Finding the biaxial strain in the (001) plane at which BaSrRuO4 (I4mm) reaches a chosen density

We want to know the biaxial strain in the (001) plane for which the density of BaSrRuO4 (I4mm) comes to 6.102 g/cm³ within 0.010 g/cm³. Calculations with PBE, carried out in CP2K, will tell us. The set of possible settings is fixed: runs can be made at -1, 0, +1 and +2 %, but not at any other value.

At 0 %, where we start, the calculation gives 6.180 g/cm³. Our current result is too high, and we know that stretching a crystal usually lowers its density. This tells us which side of the range to search, and the next run, with +1 %, gives 6.101 g/cm³. This lies within the tolerance of the target, so the search ends here. An interpolation between the runs places the exact value of 6.102 g/cm³ at about +0.99 %.